The question addressed here is which of 9 gallium vacancies reaches a defect formation energy of 1.822 eV, allowing a deviation of 0.090 eV. Candidates were calculated singly with PET-OMAD-S+D3(BJ) in UPET.

Earlier calculations provide the outward shift of the neighbours for every candidate, as given in the following table.

| candidate | crystal structure | defect | mean outward shift of neighbours (Å) |
|---|---|---|---|
| Ga2AsP | R3m | Ga vacancy (next to 1 As and 3 P), cell of 27 atoms | -0.32 |
| AlGa2As3 | Cmc2_1 | Ga vacancy (site 1 of 2), cell of 23 atoms | -0.25 |
| AlGa2AsP2 | Cm | Ga vacancy (next to 2 As and 2 P), cell of 35 atoms | -0.31 |
| Ga3AlAs4 | P3m1 | Ga vacancy (site 3 of 3), cell of 31 atoms | -0.23 |
| GaIn3Sb4 | Amm2 | Ga vacancy, cell of 31 atoms | -0.44 |
| GaSe | R3m | Ga vacancy (site 2 of 2), −1.5% biaxial strain in the (0001) plane, cell of 27 atoms | -0.38 |
| GaSb | wurtzite | Ga vacancy, cell of 35 atoms | -0.44 |
| Ga4Te3S | P3m1 | Ga vacancy (site 1 of 4), −2% biaxial strain in the (0001) plane, cell of 31 atoms | -0.52 |
| Ga2SbAs | P-4m2 | Ga vacancy, cell of 31 atoms | -0.40 |

In earlier results for gallium vacancies, crystals with a larger outward shift of the neighbours have mostly shown a higher defect formation energy. This observation is used to choose among the candidates.

The search begins with the Ga vacancy in AlGa2AsP2, which gives 3.788 eV. To lower the result, a candidate with a smaller outward shift of the neighbours is needed. The Ga vacancy in Ga4Te3S, at -0.52 Å, gives 1.635 eV. The next candidate is the Ga vacancy in GaIn3Sb4, selected for its larger outward shift of the neighbours of -0.44 Å, since the previous value was too low. Its result is 1.879 eV. This is the crystal that was looked for, and the search concludes after three runs.